Using PET-OMat-S in UPET 0.3.1, we calculate the maximum zone-centre phonon frequency without LO shift of 9 crystals that contain silver one by one until one reaches 189 cm⁻¹, within 7 cm⁻¹.

Earlier calculations give the mean nearest-neighbour distance for every candidate, as listed below.

```
candidate,structure,mean nearest-neighbour distance (Å)
ScAgS2,R3m,2.519
ZnAgPt2,P4/mmm,2.713
Ag2Mo,Immm,2.703
K3Ag3Bi2,P-6m2,3.116
Li2AgPb,F-43m,2.924
Al2NiAg,R3m,2.595
ZnBe4Ag,F-43m,2.353
Al2CuAg,Imm2,2.653
Ta4Co6CuAg,Cm,2.496
```

Within crystals that contain silver, the maximum zone-centre phonon frequency without LO shift has mostly been lower where the mean nearest-neighbour distance is larger, according to earlier results. This rule, limited to crystals that contain silver, steers the choice of candidates.

We begin with ZnBe4Ag. Its maximum zone-centre phonon frequency without LO shift comes out as 703 cm⁻¹. Since the result lies above the target, we turn to a crystal with a larger mean nearest-neighbour distance. This is K3Ag3Bi2, at 3.116 Å, and it gives 193 cm⁻¹. This crystal is the one that was looked for, so the search ends here.